**Tuning the volume per atom of SiGe (zinc blende) by biaxial strain in the (001) plane**

We searched for the biaxial strain in the (001) plane that brought the volume per atom of SiGe (zinc blende) to 21.4 Å³, to within 0.1 Å³, using PBE calculations in VASP. Only a fixed set of settings was available for the simulations: -2.4, -1.6, -0.8 and 0 %.

The initial run was made at 0 % and gave 22.1 Å³. With the current value too high, the search drew on a basic fact: stretching a crystal usually gives it more volume. Following it, the next run was made at -0.8 % and gave 21.9 Å³. A straight line through the last two runs reached the target at about -2.80 %. The nearest available setting was -2.4 %, which gave 21.4 Å³. With that, the target of 21.4 Å³ was met, and the search stopped.